# Exercise: finding a wanted mean nearest-neighbour distance among crystals of space group R3m that contain tin

We are given 9 crystals of space group R3m that contain tin. We look for one whose mean nearest-neighbour distance equals 2.466 Å to within 0.004 Å. Each candidate is calculated separately with GFN1-xTB in tblite 0.8.0. The table below gives the known mean atomic mass of every candidate.

| candidate | mean atomic mass (u) |
|---|---|
| Si3Ge4Sn3 | 73.09 |
| Si2GeSn2 | 73.24 |
| Si9Sn7 | 67.73 |
| Si2Ge3Sn5 | 86.76 |
| Si3Ge4Sn | 61.69 |
| Si3Ge2Sn3 | 73.21 |
| Si7GeSn2 | 50.66 |
| Si4Sn | 46.21 |
| Si8GeSnC10 | 26.81 |

Earlier results for crystals of space group R3m that contain tin show a trend. Those with a higher mean atomic mass mostly have a larger mean nearest-neighbour distance. We use this to guide the choice.

A first calculation for Si7GeSn2 yields a mean nearest-neighbour distance of 2.438 Å.

That value is too low. A higher mean atomic mass should help, so we try Si9Sn7 (67.73 u). The result is 2.504 Å.

The linear estimate gives a mean atomic mass of 57.90 u. The best match left is Si3Ge4Sn, at 61.69 u. The calculation gives 2.469 Å.

This lies within the tolerance. The search therefore stops at this crystal.